This search targets an ionisation energy of 5.73 eV, within 0.09 eV, among 12 films with (100) faces. Each candidate is calculated separately with LDA in SIESTA 5.4.2. Before the calculations, each crystal structure was relaxed with PBEsol.

Below, each candidate is given with its band gap from prior calculations.

```
candidate	crystal structure	film	band gap (eV)
TaAlO4(100)	C2/m	5.8 Å	4.192
Si5Sn(100)	I-4m2	7.9 Å, H-capped	0.781
MgZnO2(100)	Pmmn	7.5 Å	0.680
Ag2Se(100)	P2_12_12_1	4.5 Å	1.383
MgCdF4(100)	Cmmm	3.5 Å	2.863
Sr2MgWO6(100)	I4/m	8.3 Å	1.676
GeSn2C(100)	Pmn2_1	3.9 Å	0.765
LiMnPO4(100)	I-4	9.7 Å	1.319
ZnGeN2(100)	Pna2_1	5.4 Å	1.608
GaInO3(100)	C2/m	19.1 Å	1.615
TaNO(100)	C2/m	12.4 Å	2.101
Zn3Hg2Te5(100)	I-4m2	4.4 Å	1.884
```

Prior data on films with (100) faces link a larger band gap with a higher ionisation energy in most cases. This relation directs the search. Starting with TaAlO4(100), we obtain an ionisation energy of 7.88 eV. The result exceeds the target. We turn to TaNO(100), whose band gap is smaller at 2.101 eV, and obtain 7.03 eV. To lower the result, the search moves to a smaller band gap with Si5Sn(100) (0.781 eV), which gives 4.54 eV. A straight line through the last two results puts the target at a band gap of about 1.412 eV. Of the remaining candidates, Ag2Se(100) comes nearest (1.383 eV) and gives 5.76 eV. The search concludes with this crystal, which matches the target.